### Targeting a prescribed volume per atom of GeSb2Se4 (I-4m2) via the pressure

The target is a volume per atom of 22.64 Å³ ± 0.10 Å³ for GeSb2Se4 (I-4m2). The pressure is varied and each setting is evaluated with PBEsol in GPAW. Calculations are available only at the following settings: 0, 2, 4, 6 and 8 GPa.

The search starts at 0 GPa, giving 25.31 Å³. The current value is too high. Since pressure lowers the volume per atom, the next run uses 2 GPa and gives 24.50 Å³. A linear fit to the two most recent results places the target near 6.6 GPa. At 6 GPa, the nearest setting available, the result is 23.22 Å³. Taking the last two results as linear gives about 7.8 GPa for the target. The nearest available setting is 8 GPa, with 22.69 Å³. The target of 22.64 Å³ is thus reached within tolerance after four runs.

The table below lists every run in the sequence in which it was carried out.

| pressure (GPa) | volume per atom (Å³) |
|---|---|
| 0 | 25.31 |
| 2 | 24.50 |
| 6 | 23.22 |
| 8 | 22.69 |